Using SevenNet-0 in SevenNet, I went through 8 crystals that contain tin one at a time to find one with a maximum zone-centre phonon frequency without LO shift of 331 cm⁻¹, allowing 20 cm⁻¹.

Earlier calculations had given the mean nearest-neighbour distance for every candidate, listed below.

| candidate | structure | mean nearest-neighbour distance (Å) |
|---|---|---|
| GeSn | zinc blende | 2.6910 |
| Ca3SnSe | Pm-3m | 2.9349 |
| Sn2PbTe2Se | P3m1 | 3.1309 |
| CaSnSO2 | P4/mmm | 2.3007 |
| BaTi2SnO6 | Fm-3m | 2.1615 |
| PtSnS4 | Imma | 2.4347 |
| SrLa2SnO6 | P2_1/c | 2.1960 |
| Hf2SnO6 | Immm | 2.2053 |

In earlier results for crystals that contain tin, the maximum zone-centre phonon frequency without LO shift was mostly lower when the mean nearest-neighbour distance was larger, which I used to pick the next candidate.

First I calculated Sn2PbTe2Se. Its maximum zone-centre phonon frequency without LO shift was 152 cm⁻¹.

Since the value was too low, I went for Ca3SnSe, with a smaller mean nearest-neighbour distance of 2.9349 Å. It came out at 337 cm⁻¹.

That matched the target of 331 cm⁻¹ within the tolerance, which made this crystal the answer.